The pressure that brings InTe (rock salt) to a chosen change in volume per atom

The change in volume per atom of InTe (rock salt) should come to -14.005 %, within 0.500 %. The question is which pressure achieves this, and MACE-MPA-0 calculations in MACE 0.3.16 settle it. Runs were possible at a fixed set of values, namely 2, 4, 6 and 8 GPa.

The first run, at 2 GPa, gives -4.923 %.

The first result, from an end of the range, was too high. All remaining settings lie on one side of it. The next choice is 6 GPa. That run returns -11.669 %.

Drawing a straight line through the last two results points to about 7.4 GPa. The closest setting we can use is 8 GPa. It gives -13.954 %.

That is within the tolerance, so the search ends here.